Finding the pressure at which Li2S (antifluorite) reaches a target lattice parameter a

To find the pressure that gives Li2S (antifluorite) a lattice parameter a of 5.338 Å (within 0.020 Å), I ran a series of PBEsol calculations in VASP 6.6.1. The set of settings is fixed at 0, 5, 10, 15 and 20 GPa, and runs outside that set are not possible.

The first calculation is at 20 GPa and yields 5.159 Å. The value so far is too low. Since pressure usually shortens the lattice parameters, the next setting to try is 15 GPa, which gives 5.243 Å. A linear estimate based on the last two runs suggests 9.3 GPa. The closest setting is 10 GPa, and the calculation there gives 5.345 Å. That falls within the tolerance around the target, which ends the search.